Using the share of Ba replaced by Sr to reach a given Debye temperature for BaLiP (P6_3/mmc)

At what share of Ba replaced by Sr does the Debye temperature of BaLiP (P6_3/mmc) reach 413.8 K, to within 5.0 K? We answer this with calculations using PBEsol in VASP. The set of available settings is limited to 0, 25, 50, 75 and 100 %.

Starting at 0 %, we obtain 317.6 K.

At the extreme setting the value is too low. With no setting further out to try, the search has to continue on the opposite side, and 25 % is the next candidate. Its result is 334.4 K.

We are getting closer but have not yet reached the target. A run further on, at 50 %, gives 353.9 K.

The direction was right but the step too short, so we continue to 75 %, which gives 379.3 K.

Not far enough yet, so the next run goes further, to 100 %. The result is 411.1 K.

As this falls within the tolerance, we stop the search, having made five runs in total.